The task is to find the biaxial strain in the (110) plane at which CaC2 (I4/mmm) has a mean nearest-neighbour distance of 1.6724 Å, within 0.0020 Å. For this, calculations are made with PET-OMAD-S in UPET 0.3.1. Calculations can be run only at the following settings: -3.6, -2.4, -1.2 and 0 %.

At 0 %, the first run gives 1.6867 Å.

The result obtained so far is too high. This can be corrected by using the fact that stretching a crystal usually moves its atoms apart. On that basis −2.4 % is chosen, giving 1.6594 Å.

By a linear estimate through the last two points, about −1.3 % would be needed. The run is therefore made at −1.2 %, the nearest available setting, and gives 1.6732 Å.

The result is close enough to the target, 1.6724 Å, and no further runs are needed. In total, three runs were made.